Goal: a volume per atom of 24.91 Å³, within 0.90 Å³. Candidates: 10 crystals that contain magnesium. Method: PBE in VASP 6.6.1, one candidate per run. For every candidate, the mean atomic mass is already available:

```json
[
  {"candidate": "MgBe2Te2O", "structure": "P6/mmm", "mean atomic mass (u)": 52},
  {"candidate": "Sr6MgAg", "structure": "R-3m", "mean atomic mass (u)": 82},
  {"candidate": "MgS", "structure": "WC type", "mean atomic mass (u)": 28},
  {"candidate": "Mg3BiSb", "structure": "P4mm", "mean atomic mass (u)": 81},
  {"candidate": "Mg2TiN2", "structure": "P6_3/mmc", "mean atomic mass (u)": 25},
  {"candidate": "MgO", "structure": "I4mm", "mean atomic mass (u)": 20},
  {"candidate": "Mg3CdSe4", "structure": "Cm", "mean atomic mass (u)": 63},
  {"candidate": "MgSnSb2", "structure": "P-4m2", "mean atomic mass (u)": 97},
  {"candidate": "Mg5Te", "structure": "I4/mmm", "mean atomic mass (u)": 42},
  {"candidate": "Mg3PN", "structure": "Pm-3m", "mean atomic mass (u)": 24}
]
```

Earlier results for crystals that contain magnesium help here. In these, the volume per atom is mostly larger when the mean atomic mass is higher.

1. Mg2TiN2 is calculated first. Its volume per atom is 13.85 Å³.
2. This is too low, so we need a higher mean atomic mass. MgBe2Te2O has 52 u. Its result is 24.29 Å³.

This is the crystal we were looking for.